Finding a crystal with the required band gap among crystals of four elements

Find which of 13 crystals of four elements has a band gap within 0.100 eV of 2.017 eV. Each candidate is calculated in turn, using TPSS in Quantum ESPRESSO. All structures were first relaxed using PBEsol.

Known values of mean atomic mass for the candidates:

```
candidate  structure  mean atomic mass (u)
TaCoRuMo        Pmmm                 109.2
Li2TaNbO6         R3                  38.4
TaV2PO10          P4                  33.8
Sr2TiMnO6     P4/mmm                  37.4
MgZnAl4S8      F-43m                  32.4
Ta5MoC3N3       P3m1                  89.9
Ta2NbMoC4       C2/m                  74.8
CoNiCuPt        Pmmm                  94.1
RbAu3PI         P3m1                 139.0
BaSrTi2O6       Amm2                  41.7
BaCaTi2O6       Amm2                  36.9
Sr2ZrTiO6       I4/m                  41.0
ZrVMoSi6          P2                  45.2
```

In earlier results for crystals of four elements, the mean atomic mass and band gap mostly move in opposite directions, a higher mean atomic mass going with a smaller band gap. This shapes the choice.

The calculation for RbAu3PI, taken first, gives 0.149 eV.

The value is too low. Moving to a lower mean atomic mass, CoNiCuPt (94.1 u) gives 0.000 eV.

Contrary to the rule of thumb, CoNiCuPt took the result further from the target. The mean atomic mass alone does not decide the matter, and we go on. Since the value falls short of the target, we choose a lower mean atomic mass: ZrVMoSi6 (45.2 u), which gives 0.000 eV.

Since the value falls short of the target, we choose a lower mean atomic mass: MgZnAl4S8 (32.4 u), which gives 2.795 eV.

Linearly, the target corresponds to a mean atomic mass of about 36.0 u. Among the remaining crystals, BaCaTi2O6, with 36.9 u, is nearest. It gives 2.322 eV.

The value is too high. Moving to a higher mean atomic mass, BaSrTi2O6 (41.7 u) gives 2.084 eV.

We have found the crystal matching 2.017 eV, after six runs.